This search looked for the strain along [0001] under uniaxial stress at which NiBi (NiAs type) had a uniaxial stress of 1.0 GPa, within 0.2 GPa. All runs used PBEsol in the unnamed code. Calculations were possible only at -2, -1, +1 and +2 %, so the search was restricted to these settings.

The search began with a run at +2 % and a result of 1.6 GPa. The next setting followed from physics: more stretching needs more tensile stress. As the value was too high, we ran -1 %, which gave -1.0 GPa.

A straight line through the last two runs reached the target at about +1.3 %. The nearest available setting was +1 %, which gave 0.9 GPa. This was within the tolerance, and the search ended there.